To find out at which pressure the density of Ge5Sn (P3m1) equals 5.701 g/cm³ within 0.020 g/cm³, a series of MACE-MPA-0 runs was made in MACE. Keep in mind that results exist only at 0, 1.5, 3 and 6 GPa.

At 0 GPa, the first result is 5.286 g/cm³.

The value so far is too low. Since pressure raises the density, the next setting to try is 3 GPa, which gives 5.507 g/cm³.

A straight line through the last two runs reaches the target at about 5.6 GPa. The nearest available setting is 6 GPa, which gives 5.697 g/cm³.

That result is within the tolerance, which ends the search.